**Target density within a set of crystals that contain oxygen**

Using MACE with MACE-MPA-0, the density is calculated for candidates from 12 crystals that contain oxygen, one at a time, until one reaches 4.975 g/cm³ within 0.100 g/cm³. Each candidate's mean atomic mass is known beforehand and is given in the table below.

<table>
<tr><th>candidate</th><th>mean atomic mass (u)</th></tr>
<tr><td>InBiO3 (Cm)</td><td>74.4</td></tr>
<tr><td>Ga2In2SiO8 (C2/m)</td><td>40.4</td></tr>
<tr><td>LaNbAlPbO6 (P4/nmm)</td><td>56.2</td></tr>
<tr><td>LaClO (P4/nmm)</td><td>63.5</td></tr>
<tr><td>KLaZrTiO6 (I-4)</td><td>41.3</td></tr>
<tr><td>W3MoO12 (Pmm2)</td><td>52.5</td></tr>
<tr><td>TiZnO3 (R3c)</td><td>32.2</td></tr>
<tr><td>ZnBe10CdO12 (P1)</td><td>19.2</td></tr>
<tr><td>Zr2HfTiO8 (Amm2)</td><td>44.7</td></tr>
<tr><td>ScAl2GaO6 (Pm)</td><td>26.5</td></tr>
<tr><td>Y2HfTiO7 (C2/m)</td><td>46.9</td></tr>
<tr><td>In2Ge2O7 (Fd-3m)</td><td>44.3</td></tr>
</table>

For crystals that contain oxygen, previous results indicate that the density is mostly higher where the mean atomic mass is higher, and the search makes use of this. First to be calculated is Ga2In2SiO8, with a density of 5.384 g/cm³. With the value above the target, a candidate with a lower mean atomic mass is needed, and TiZnO3 (32.2 u) gives 5.022 g/cm³. This meets the target of 4.975 g/cm³ to within tolerance, and the search among the crystals ends.